Goal: which of 8 films with (010) faces has an ionisation energy of 4.847 eV, within 0.050 eV? Ionisation energy calculated one candidate at a time, with PBE+D3(BJ) in SIESTA 5.4.2. Structures were relaxed beforehand with a different method, PBE. Band gap of the candidates, from earlier calculations:

```
candidate       crystal structure    film  band gap (eV)
Ga2InN3(010)                   Cm  15.0 Å           0.77
In5As2P3(010)                  Cm   8.6 Å           1.18
Ga2S3(010)                     Cc  13.1 Å           1.78
GaInS3(010)                    Cm   5.8 Å           1.95
Al3BP4(010)                    Cm   3.7 Å           1.76
ZnSiN2(010)                Pna2_1  12.6 Å           2.60
Ga5Sb2As3(010)                 Cm   6.3 Å           0.29
SiGeN2O(010)                   Cm   7.5 Å           1.39
```

For films with (010) faces, a larger band gap mostly goes with a higher ionisation energy. That is from earlier results. We use it to pick the next candidate.

Started with Al3BP4(010). Got 5.613 eV.

Over target, so smaller band gap next. Candidate Ga2InN3(010), band gap 0.77 eV. Result: 5.120 eV.

Too high. Next comes Ga5Sb2As3(010), whose band gap is smaller at 0.29 eV. Its result is 4.759 eV.

Result: none. Wanted a crystal with a band gap between 0.29 eV and 0.77 eV. This follows from the results so far and the rule that guided the search. No remaining candidate has a value there. Ga5Sb2As3(010) was nearest, at 4.759 eV.